Finding the biaxial strain in the (001) plane that gives Mg6Te5Se (Cmmm) its target density

At which biaxial strain in the (001) plane does the density of Mg6Te5Se (Cmmm) hit 4.63 g/cm³, within 0.01 g/cm³? We find out by running PBEsol calculations in VASP. Keep in mind that the calculations can only be done at 0, +0.8, +1.6 and +2.4 %.

We start at +1.6 % and get 4.69 g/cm³. So far the result is too high. We know that stretching a crystal usually lowers its density, so that points to +2.4 % as the next setting. It gives 4.63 g/cm³. That is inside the tolerance, so the search stops here after two runs.